### Setting the strain normal to the plane of PtRh (P4/mmm) through the biaxial strain in the (110) plane

The aim here is to find the biaxial strain in the (110) plane that gives PtRh (P4/mmm) a strain normal to the plane of -1.83 % within 0.20 %. All calculations were done with CHGNet 0.3.0 in the chgnet package. Only -1.6, -0.8, +0.8 and +1.6 % can be used as settings.

Starting at +1.6 %, I obtain -2.39 %. At this point the result was too low. It is known that a crystal that is stretched in a plane usually gets thinner across it, so the next run used -0.8 % and gave 1.30 %.

Since the results at -0.8 % and +1.6 % bracket the target, the next run was at +0.8 %, between the two. It yields -1.22 %. I could not find a setting within the tolerance. The target of -1.83 % falls between the results for the adjacent settings +0.8 % and +1.6 %. The nearest result is that of +1.6 %, -2.39 %. Linear interpolation between the two gives an estimate of about +1.22 % for the target.